This entry records a search for the biaxial strain in the (001) plane at which CoSe (P4/nmm) has a volume per atom of 15.95 Å³, to within 0.03 Å³. All runs use LDA in SIESTA 5.4.2. No settings other than -2, -1, 0, +1 and +2 % could be computed in this series.

The first run, at 0 %, gave 16.10 Å³.

Since the value so far is too high and stretching a crystal usually gives it more volume, the search continued with -1 %. This run gave 15.96 Å³.

This result falls within the accepted tolerance around the target of 15.95 Å³. No further setting was tested.